### Band gap across crystals that contain sodium and the search for a target value

The question here is which of 8 crystals that contain sodium has a band gap of 1.69 eV, within 0.20 eV. The band gap is calculated with mBJ in VASP 6.6.1, one candidate at a time. I should mention that the geometries were relaxed with HSE06 before these calculations were done. Here are the candidates with their mean atomic masses, which are known in advance:

```
candidate  structure  mean atomic mass (u)
Na3LiC2O6      P-6m2                    16
Na3PSe4        I-43m                    52
NaLi3C2O6      P-3m1                    14
Na2CO3      P6_3/mmc                    18
Na3SbSe4       I-43m                    63
Na4P3C4N        Pmm2                    21
NaLiCO3     P6_3/mmc                    15
Na3AsSe4       I-43m                    57
```

What helps here is that, for crystals that contain sodium, earlier results show a higher mean atomic mass mostly going with a smaller band gap. I picked candidates on that basis. The first calculation, for Na4P3C4N, gave 3.09 eV. That is too high, so the next candidate has a higher mean atomic mass: Na3PSe4, with 52 u. It gave 2.14 eV. The result lies above the target. The next candidate was Na3AsSe4, with a higher mean atomic mass of 57 u, and it gave 1.57 eV. That matches the target of 1.69 eV within the tolerance, so this is the crystal I was looking for. It took three runs to find it.